At what biaxial strain in the (001) plane does the mean nearest-neighbour distance of Fe7Co (Im-3m) come to 2.485 Å, within a tolerance of 0.002 Å? Calculations with PET-OMat-S in UPET are used to find out. For this question the available runs cover -2.4, -1.2, 0, +1.2 and +2.4 % only.

A first calculation at 0 % returns 2.461 Å. So far the result is too low. It is known that stretching a crystal usually moves its atoms apart, so +2.4 % is the natural next step, and it gives 2.484 Å. This result lies within the tolerance, and the search ends.